## Band gap of KLi2BN2 (I4/mmm) as a function of biaxial strain in the (110) plane

At which biaxial strain in the (110) plane does the band gap of KLi2BN2 (I4/mmm) come to 3.35 eV, within 0.01 eV? Calculations with LDA in VASP 6.6.1 are used to answer this. Only the following settings can be computed: 0, +0.5, +1 and +1.5 %.

The first run, at 0 %, gives 3.47 eV. The first run used the setting at one end of the range. Its value was too high. Only settings on one side are left, so +1 % is next. It gives 3.39 eV. Fitting a straight line to the last two results puts the target near +1.50 %. The run is made at +1.5 %, the nearest available setting, giving 3.35 eV. The run at +1.5 % gives 3.35 eV, which meets the target of 3.35 eV after three runs.